To find the strain along [001] under uniaxial stress at which the transverse strain of AlGa4InN6 (Cmmm) comes to 0.56 % within 0.05 %, we ran r2SCAN calculations in the unnamed code. The possible settings were -1.6, -0.8, +0.8 and +1.6 %, and runs were restricted to these.

We started at +1.6 %, which gave -0.49 %. Because a crystal that is stretched in one direction usually shrinks across it and the last result was too low, the next setting followed directly: +0.8 %. Its run gave -0.25 %. From a linear estimate through the last two runs, the target lay at about -1.90 %. We ran the nearest available setting, -1.6 %, and got 0.54 %. This was close enough to 0.56 %, which ended the search after three runs.